Calculations with PBEsol in Quantum ESPRESSO are used to find the biaxial strain in the (001) plane at which Ga2AsP (Pmn2_1) has a band gap of 0.94 eV, to within 0.01 eV. Calculations are available for -1, 0, +1 and +2 % only.

At 0 %, the first run yields 1.03 eV.

Too high a value is obtained, so a second run is made at +2 % to establish the direction. The result is 0.79 eV.

A straight line through the last two runs reaches the target at about +0.8 %. The nearest available setting, +1 %, gives 0.95 eV.

With this, the tolerance is satisfied. In total, three runs were made.